Searching crystals of space group P3m1 for a chosen mean nearest-neighbour distance

This page tracks a search among 9 crystals of space group P3m1. The goal is a mean nearest-neighbour distance of 2.4503 Å, give or take 0.0300 Å. Candidates are calculated one by one with revPBE in SIESTA. Each candidate comes with a known mean atomic mass, shown here.

```
candidate,mean atomic mass (u)
Na2Li2SeS3,29
YScN2,40
Pb2SeS,131
InAlN2,42
Cd3SiS,79
ScGaN2,36
CoNiPCl,46
Zn2Cd4TeS5,72
Cd6TeS5,80
```

In earlier results for crystals of space group P3m1, candidates whose mean atomic mass is higher mostly have a mean nearest-neighbour distance that is larger. We rely on this when choosing.

For Zn2Cd4TeS5, the first candidate, we get 2.5016 Å. This is too high. So we pick a crystal with a lower mean atomic mass: InAlN2, at 42 u. It gives 1.9814 Å. The value falls short. CoNiPCl has a higher mean atomic mass, namely 46 u. We calculate it and get 2.2410 Å. The mean atomic mass range left open by the search is 46 u to 72 u. This range follows from the results so far and the rule used to pick candidates. There are no untried candidates inside it. The search therefore ends here, after three runs. Of the crystals tried, Zn2Cd4TeS5 came closest with 2.5016 Å.